The task is to find the pressure at which RuSn2 (I4/mcm) has a density of states near the Fermi level of 0.555 states/eV per atom. A deviation of 0.005 states/eV per atom is allowed. Each run is a calculation with WC, done in SIESTA 5.4.2. The crystal structures were relaxed beforehand with r2SCAN. A calculation is possible at 0, 5, 10, 15 and 20 GPa, but at no other setting.

Start with 0 GPa. The calculation returns 0.660 states/eV per atom. The first run used a setting at one end of the range, and its value is too high. Only settings on one side remain. The next run uses 10 GPa. It gives 0.598 states/eV per atom. Draw a straight line through the last two results. It meets the target near 16.9 GPa. We run at 15 GPa, the closest setting. The result is 0.575 states/eV per atom. The last two runs define a straight line. On it, the target lies at roughly 19.3 GPa. The closest setting we can use is 20 GPa, which gives 0.556 states/eV per atom. With 0.556 states/eV per atom, the run at 20 GPa meets the target. The search is over after four runs.